### Finding a match in formation energy among crystals that contain niobium

The goal is to find, among 10 crystals that contain niobium, a crystal whose formation energy is -2.78 eV/atom to within 0.10 eV/atom. The formation energy was computed with PBEsol in ABINIT, candidate by candidate. The table below lists the mean nearest-neighbour distance of each candidate, as known from earlier calculations.

| candidate | mean nearest-neighbour distance (Å) |
|---|---|
| NbAg (CsCl type) | 2.827 |
| TaNbC2 (P4/nmm) | 2.212 |
| NbB2 (P6/mmm) | 2.002 |
| Ba2ScNbO6 (P4/mmm) | 2.162 |
| BaSrNbBiO6 (I-4) | 2.156 |
| BaSrZrNbO6 (F-43m) | 2.197 |
| TiNbRuMo (F-43m) | 2.706 |
| NaNbO3 (cubic perovskite) | 2.135 |
| TaNbO5 (Pm) | 1.919 |
| Cs2TaNbO6 (Fm-3m) | 2.212 |

For crystals that contain niobium, earlier results suggest that those with a larger mean nearest-neighbour distance mostly have a higher formation energy too. That helps narrow down which candidate to try.

I started with TaNbC2, which gives -0.67 eV/atom. That's too high, so next is a crystal with a smaller mean nearest-neighbour distance: TaNbO5, at 1.919 Å. It gives -2.80 eV/atom. This crystal fits -2.78 eV/atom, which means the search is over after two runs.